## Finding the biaxial strain in the (0001) plane that gives MgCdSn2O6 (R3) a chosen effective hole mass

The task: find the biaxial strain in the (0001) plane at which MgCdSn2O6 (R3) has an effective hole mass of 2.18 mₑ, to within 0.01 mₑ. We compute with PBEsol+D3 in SIESTA 5.4.2. All structures were relaxed with PBEsol before these calculations. Only -1, -0.5, 0, +0.5 and +1 % are available as settings for the runs.

We begin with 0 %. The result is 2.15 mₑ. That is too low, and one run does not show which way to go, so we try +1 %. It gives 2.18 mₑ. The result meets the target 2.18 mₑ within the tolerance, and we stop here after two runs.